The question is which of 10 films that contain oxygen has an ionisation energy of 8.09 eV, to within 0.02 eV. Candidates are calculated one after the other with PBE+D3(BJ) in GPAW. Before these calculations, all structures had been relaxed with PBE. For each candidate, earlier calculations provide the band gap. They are summarised below.

```
candidate,crystal structure,film,band gap (eV)
SiGeN2O(010),Cc,11.4 Å,2.4
GaInO3(0001),R-3,19.1 Å,1.5
SiO2(0001),P3_221,11.0 Å,3.8
Ga2O3(0001),R-3c,4.5 Å,2.3
Si2SO3(0001),–,"7 Å, S at the surface",2.9
SnO2(001),rutile,9.7 Å,0.3
BAsO4(100),I-4,4.6 Å,2.8
ZnBe3O4(010),Amm2,17.0 Å,2.5
Ge3SeO5(001),–,"11 Å, Se at the surface",1.2
AlInO3(001),C2/m,11.7 Å,0.8
```

The choice among candidates rests on a trend seen earlier for films that contain oxygen. There, a higher ionisation energy mostly accompanies a larger band gap. For the first candidate, ZnBe3O4(010), the ionisation energy is 6.54 eV. This result is too low. A crystal with a larger band gap is taken next. This is SiO2(0001), with a band gap of 3.8 eV, and it gives 8.10 eV. The target is met by SiO2(0001), with 8.10 eV. Altogether two runs were needed.